**Tuning the lattice parameter c of BeS (wurtzite) through the pressure**

We now ask at which pressure the lattice parameter c of BeS (wurtzite) reaches 5.39 Å, to within 0.01 Å, and we answer this with calculations using PBE in Quantum ESPRESSO. The calculations, however, can be carried out only at 0, 5, 10 and 20 GPa, so any answer has to come from among these settings.

Starting at 0 GPa, we obtain 5.67 Å.
We know that pressure usually shortens the lattice parameters. With the current value too high, this points us toward 5 GPa, and the run there gives 5.58 Å.
Fitting a straight line to the last two points, we expect the target at about 15.6 GPa, so the next run is at 20 GPa, the nearest available setting. It yields 5.39 Å.
The result therefore lies close enough to the target of 5.39 Å, and we stop after three runs.